## Finding the biaxial strain in the (0001) plane at which SiSnC2 (P3m1) reaches a target band gap

At which biaxial strain in the (0001) plane does the band gap of SiSnC2 (P3m1) reach 1.874 eV, within 0.006 eV? This question is answered by calculations with LAK in VASP. The crystal structures had been relaxed with PBE before these calculations. Only the settings -1.6, -0.8, 0, +0.8 and +1.6 % can be used in the calculations.

The first run, at 0 %, gives 1.841 eV.
This is too low. Since a single run does not show in which direction to proceed, a second run is made at +0.8 %. It gives 1.873 eV.
This result lies within the tolerance of the target, and the search ends here.